The task is to find, among 11 crystals of space group Cm that contain nitrogen, a crystal with a density of states near the Fermi level of 0.446 states/eV per atom, within 0.020 states/eV per atom. We calculate the density of states near the Fermi level for one candidate after another, with r2SCAN in VASP 6.6.1.

The table below summarizes the volume per atom of each candidate, taken from earlier calculations.

| candidate | volume per atom (Å³) |
|---|---|
| Al4AsN3 | 12.99 |
| Al3SbPN | 18.56 |
| Ta2Nb2CN3 | 10.90 |
| GaInAsN | 18.99 |
| Zr2HfMoC2N2 | 12.36 |
| Nb3VN5 | 10.80 |
| VW3N5 | 10.43 |
| TaVN2 | 11.82 |
| TaMo3CN | 12.59 |
| Al2Ga2AsN3 | 13.47 |
| B4SbN3 | 10.90 |

The choice is guided by what earlier results show for crystals of space group Cm that contain nitrogen. Within this group, a larger volume per atom mostly comes with a lower density of states near the Fermi level.

1. We begin with TaVN2, which gives 0.402 states/eV per atom.
2. We are below the target, and a crystal with a smaller volume per atom comes next: Ta2Nb2CN3, at 10.90 Å³. Its result is 0.299 states/eV per atom.
3. For Ta2Nb2CN3, the value went the wrong way, contrary to the rule of thumb. The volume per atom evidently does not decide everything, and the search goes on. We are below the target, and a crystal with a smaller volume per atom comes next: VW3N5, at 10.43 Å³. Its result is 0.449 states/eV per atom.

This is close enough to the target, so we have found the crystal in question.